Among 14 crystals that contain tin, one with an effective hole mass of 0.48 mₑ within 0.06 mₑ is sought. Candidates are calculated one after another using r2SCAN in VASP. Before these calculations, the structures had been relaxed using PBEsol. Earlier calculations give the band gap of each candidate, as listed in the following table.

```
candidate      structure  band gap (eV)
Li4Ti2SiSnO10      P-4m2          3.896
Hf2TiSnO8           Immm          2.449
CsSnI2Cl            Pmmm          1.833
ZrSnPb2O6             Cm          3.031
Ba3Zr2SnO9        P4/mmm          3.369
MgCdGeSnO6            R3          2.208
Ti2GeSnO6          Fm-3m          1.529
Cs2Sn2I3Cl3        P-4m2          0.434
SrTi2SnO6         P4/mmm          1.224
HfSn3O8             Pmmm          1.482
SrTiSnPbO6          Pmmm          3.131
ZnSnBi2O6             R3          3.471
SiGeSn2O8           Cmmm          2.156
SnSiO4            Pmn2_1          2.731
```

The choice of candidates rests on a trend seen in earlier results for crystals that contain tin, where a larger band gap mostly comes with a larger effective hole mass. The search begins with ZrSnPb2O6, whose effective hole mass comes out as 0.68 mₑ. Since the result is too high, SnSiO4 is chosen next for its smaller band gap (2.731 eV). Its calculation yields 1.60 mₑ. For SnSiO4, the value departs from the target rather than approaching it. The band gap thus accounts for only part of the variation, and further candidates are needed. As the result exceeds the target, the next candidate has a smaller band gap. This is HfSn3O8, at 1.482 eV, which gives 0.96 mₑ. Following a straight line through the two most recent results leads to a band gap near 0.545 eV. The next candidate is therefore Cs2Sn2I3Cl3, at 0.434 eV, giving 0.04 mₑ. A straight line through the last two results places the target at a band gap of about 0.935 eV. Of the remaining candidates, SrTi2SnO6 comes closest (1.224 eV) and gives 0.46 mₑ. This crystal thus meets the target of 0.48 mₑ within the tolerance and ends the search after five runs.